This section asks what biaxial strain in the (0001) plane brings the band gap of Al2O3 (R-3c) to 5.6 eV. A tolerance of 0.1 eV applies, and the calculations use revPBE in FLEUR. All calculations start from structures that had been relaxed with PBE. Calculations are available only at -2, -1, 0, +1 and +2 %.

At 0 %, the first calculation gives 5.9 eV. This value is too high. One run does not show which way to move, so a second run is made at +2 %. It gives 5.3 eV.

The last two runs define a straight line that meets the target at roughly +1.0 %. The setting +1 % lies closest to this. It gives 5.6 eV. This lies within the tolerance of the target, and the search ends.